To find out at which pressure the minimum direct gap of CaHfSO2 (P4/mmm) equals 3.182 eV to within 0.006 eV, a series of r2SCAN calculations was run in GPAW 26.7.0. Before these calculations, the structures of the crystals had been relaxed with a different method, PBE. Only the settings 0, 3, 6 and 9 GPa were available for the runs.

Starting at 0 GPa, the calculation returns 3.301 eV. Run one used an end setting and came out too high. That leaves settings on one side only. Next is 6 GPa, which gives 3.226 eV. From a linear estimate based on the last two runs, the target should be reached at about 9.5 GPa. Running at the nearest available setting, 9 GPa, gives 3.185 eV. Since this result lies within the tolerance, the search was complete after three runs.